Which of 12 point defects in crystals that contain aluminium has a substitution energy of 0.5 eV, within 0.1 eV? The substitution energy is calculated for one candidate at a time, with MACE-MPA-0 in MACE 0.3.16. The distance to the site's neighbours of each candidate is known from earlier calculations and is listed below.

| candidate | crystal structure | defect | mean distance to neighbours (Å) |
|---|---|---|---|
| AlGa2AsP2 | Imm2 | O-doped, cell of 30 atoms | 2.38 |
| TaAlCo2 | Heusler | Ni-doped, cell of 32 atoms | 2.56 |
| AlInP2 | P-4m2 | Sn-doped, cell of 32 atoms | 2.56 |
| Al6As5P | Cm | Zn-doped, cell of 36 atoms | 2.47 |
| AlCuSiSe4 | Ama2 | Ag-doped, cell of 42 atoms | 2.60 |
| Al3CoCuIr | P4mm | Si-doped, cell of 24 atoms | 2.52 |
| Al3GaO6 | R-3 | Ge-doped, cell of 40 atoms | 1.96 |
| AlGaIn4As2P4 | C222 | S-doped, cell of 24 atoms | 2.65 |
| NaAlSi | P4/nmm | Ge-doped, cell of 24 atoms | 2.62 |
| Al4Ga4As3P5 | Cm | C-doped, cell of 32 atoms | 2.06 |
| NbAlCo2 | Heusler | Ge-doped, cell of 32 atoms | 2.57 |
| TaAl3 | Cu3Au type | Cu-doped, cell of 32 atoms | 2.80 |

Among point defects in crystals that contain aluminium, a larger distance to the site's neighbours mostly goes with a lower substitution energy, according to earlier results. The search uses this to choose the next candidate.

1. We start with Ge-doped NaAlSi, which gives −0.3 eV.
2. The result lies below the target. The next candidate therefore has a smaller distance to the site's neighbours: Zn-doped Al6As5P, at 2.47 Å, which gives 0.9 eV.
3. A linear estimate from the last two results places the target near a distance to the site's neighbours of 2.52 Å. The closest remaining candidate is Si-doped Al3CoCuIr (2.52 Å), which yields 0.9 eV.
4. This is too high, so a crystal with a larger distance to the site's neighbours is tried next: Ag-doped AlCuSiSe4, whose distance to the site's neighbours is 2.60 Å. It gives 0.5 eV.

This is the crystal that was sought, and no further candidates need to be checked.